# The mean nearest-neighbour distance of Ni6Cu2PdSn3 (P-3m1) as a function of biaxial strain in the (0001) plane

Calculations with PET-OMat-S, run in UPET 0.3.1, were set up to find the biaxial strain in the (0001) plane at which the mean nearest-neighbour distance of Ni6Cu2PdSn3 (P-3m1) reached 2.4857 Å, give or take 0.0030 Å. Only a fixed set of settings was available for the simulations: -4.5, -3, -1.5 and 0 %.

The search began at 0 %, which gave 2.5498 Å. The value so far was too high. Since stretching a crystal usually moves its atoms apart, the next run used -1.5 %, which gave 2.5427 Å. The change was in the right direction but too small, so -4.5 % was tried next and gave 2.4844 Å. This result fell within the tolerance, so no further runs were needed. In all, the search took three runs. Interpolating between the runs, exactly 2.4857 Å would have been reached at about -4.43 %.